Tuning the pressure to reach a chosen band gap for H5SeC9ClO (P-1)

Using r2SCAN+D3(BJ) in VASP, we searched for the pressure at which the band gap of H5SeC9ClO (P-1) equalled 1.10 eV within 0.02 eV. Runs could be carried out only at 0, 1, 2 and 4 GPa, so the search was restricted to these settings.

The first run, at 1 GPa, gave 1.21 eV. As the first value was too high and its trend unknown, a second run was made at 0 GPa, which gave 1.29 eV. From the last two runs, a linear estimate put the target at about 2.4 GPa. The nearest setting we could use was 2 GPa. It gave 1.15 eV. Moving the right way but not far enough, we took a further step to 4 GPa. It gave 1.07 eV. We found that the target of 1.10 eV fell between the results for 2 GPa and 4 GPa, which were adjacent settings. Neither was within the tolerance. The best available setting was therefore 4 GPa, with 1.07 eV, and a straight line between the two results suggested about 3.2 GPa.

For reference, the runs were tabulated as follows, in the sequence in which they were performed.

```
pressure (GPa)  band gap (eV)
1                        1.21
0                        1.29
2                        1.15
4                        1.07
```